# Which of the crystals that contain silver has the wanted static permittivity

We now ask which of 13 crystals that contain silver has a static permittivity of 7.35, within 0.30. The static permittivity is calculated with PBE in the unnamed code, one candidate at a time. From earlier calculations, the minimum direct gap of each candidate is already known. The values are listed below.

\begin{tabular}{lr}
\hline
candidate & minimum direct gap (eV) \\
\hline
AgI (wurtzite) & 1.4 \\
YAgO2 (P6\_3/mmc) & 2.7 \\
LiAgH2 (Pmn2\_1) & 2.0 \\
Li3AgBrCl3 (I4mm) & 3.2 \\
Ag4Br3Cl (Pm-3m) & 2.6 \\
LaAgO2 (P6\_3/mmc) & 2.9 \\
ScAgO2 (P6\_3/mmc) & 2.6 \\
NbAg3Se4 (P-43m) & 1.7 \\
LiAgCl2 (Pmn2\_1) & 2.4 \\
LiAgF2 (R-3m) & 3.0 \\
GaAgO2 (P6\_3/mmc) & 1.7 \\
AgI (zinc blende) & 1.3 \\
Cs2YAgF6 (Fm-3m) & 3.6 \\
\hline
\end{tabular}

To choose among the candidates, we use a trend seen in earlier results for crystals that contain silver: those with a larger minimum direct gap mostly show a higher static permittivity.

Our starting candidate is Cs2YAgF6. Its static permittivity turns out to be 13.61. This is too high, so we turn to a crystal with a smaller minimum direct gap: Ag4Br3Cl, whose minimum direct gap is 2.6 eV. It gives 21.30. Against our rule of thumb, Ag4Br3Cl takes us away from the target. Other factors besides the minimum direct gap must matter, and we proceed with the search. Since the value is too high, the next candidate should have a smaller minimum direct gap. We take AgI (zinc blende), with 1.3 eV, which gives 7.50. The result lies within the tolerance, which makes this the crystal sought. No further candidates need to be checked.